We search 12 crystals that contain aluminium for one with a maximum zone-centre phonon frequency without LO shift of 616.15 cm⁻¹, within 40.00 cm⁻¹, computing candidates one by one with PET-OMAD-S in UPET. Below, every candidate appears with its known mean atomic mass.

```
candidate,structure,mean atomic mass (u)
Al3B3P2N4,Cm,19.3
AlMo3,Pm-3n,78.7
Y2Al3Ga3N8,Pm,36.2
Li2AlAg,F-43m,37.2
Ti3Al6CuPt2,Imm2,63.3
Al2In3Sb3N2,Imm2,79.2
ZrAl3,Cu3Au type,43.0
HfAl2Ru,F-43m,83.4
Al3Cu,Cu3Au type,36.1
AlGaIn2As4,P-42m,78.3
AlCN2,P6_3/mmc,16.8
Al5BP6,Cm,27.6
```

Among crystals that contain aluminium, a higher mean atomic mass has mostly gone with a lower maximum zone-centre phonon frequency without LO shift in earlier results, and the search uses this as a guide.

For Al3B3P2N4, the first candidate, the result is 1327.29 cm⁻¹. Above target, so we choose a higher mean atomic mass. Ti3Al6CuPt2 (63.3 u) gives 348.96 cm⁻¹. Since the result falls short, the next pick has a lower mean atomic mass: ZrAl3 at 43.0 u, yielding 311.85 cm⁻¹. This run on ZrAl3 went the wrong way, showing that mean atomic mass is not the only factor. We continue the search. Since the result falls short, the next pick has a lower mean atomic mass: Al5BP6 at 27.6 u, yielding 602.79 cm⁻¹. This crystal is the one sought, so the search ends after four runs.